Among 12 crystals with the fluorite structure, the one with a lattice parameter a of 5.67 Å, within 0.03 Å, is sought. The lattice parameter a is calculated for one candidate at a time, with WC in Quantum ESPRESSO 7.5.

For each candidate, the mean atomic mass is known in advance. The values are as follows.

| candidate | mean atomic mass (u) |
|---|---|
| CaF2 | 26.0 |
| SrH2 | 29.9 |
| BaF2 | 58.4 |
| SrF2 | 41.9 |
| NiSi2 | 38.3 |
| SiO2 | 20.0 |
| IrSi2 | 82.8 |
| CoSi2 | 38.4 |
| AlMo2 | 73.0 |
| WSi2 | 80.0 |
| ZnGa2 | 68.3 |
| PtSn2 | 144.2 |

Among crystals with the fluorite structure, a higher mean atomic mass has mostly been found together with a larger lattice parameter a. The choice of candidates is guided by this.

A first calculation is made for SiO2. It gives 4.55 Å. The value is too low. The next candidate, IrSi2, has a higher mean atomic mass (82.8 u). For it, 5.69 Å is obtained. This crystal is accordingly the one looked for, and no further crystals are examined.